Strain along [001] under uniaxial stress needed for a target lattice thermal conductivity at 300 K of SnO2 (rutile)

This search varies the strain along [001] under uniaxial stress for SnO2 (rutile). The target lattice thermal conductivity at 300 K is 44.3 W/(m K), within 0.1 W/(m K). Each run is a calculation with PET-MAD-S 1.6 in UPET 0.3.1. The choice of setting is limited to -1, -0.5, 0, +0.5 and +1 %.

At 0 %, the first run gives 43.2 W/(m K). This is too low. The direction is not yet known, so a second run is made at +1 %. It gives 41.8 W/(m K). A straight line through the last two runs reaches the target at about -0.79 %. The nearest available setting is -1 %. It gives 44.3 W/(m K). The target 44.3 W/(m K) is met within the tolerance. The search ends here.

The table gives every run in sequence.

| strain (%) | lattice thermal conductivity at 300 K (W/(m K)) |
|---|---|
| 0 | 43.2 |
| 1 | 41.8 |
| -1 | 44.3 |